**Matching a set Debye temperature among crystals that contain gallium**

Goal: find which of 11 crystals that contain gallium has a Debye temperature of 664 K, within 20 K. The Debye temperature is calculated for one candidate at a time with PET-OMat-S+D3(BJ) in UPET.

The candidates, with volume per atom as known from earlier calculations:

| candidate | structure | volume per atom (Å³) |
|---|---|---|
| Ga2InSb3 | P6_3mc | 30.896 |
| AlGa3InAsP4 | Cm | 21.647 |
| Ga5InP6 | P3m1 | 21.075 |
| Ga2AsP | Cm | 21.501 |
| AlGa2AsP2 | Cm | 21.035 |
| Sc6Ga2InN9 | P-31m | 11.042 |
| Ga3AsP2 | Imm2 | 21.039 |
| Sc3GaIn2N6 | C2 | 11.475 |
| GaAl3As4 | P-43m | 22.821 |
| AlGaCuAgTe4 | I-4 | 28.489 |
| AlGa5Sb6 | Cm | 28.849 |

Among crystals that contain gallium, a larger volume per atom has mostly gone with a lower Debye temperature in earlier results, so that guides which candidate to try.

Ga2AsP is calculated first and gives 363 K. That is below the target, so the next candidate should have a smaller volume per atom: Sc6Ga2InN9, whose volume per atom is 11.042 Å³. It gives 676 K. Close enough to 664 K, so this crystal is the one looked for.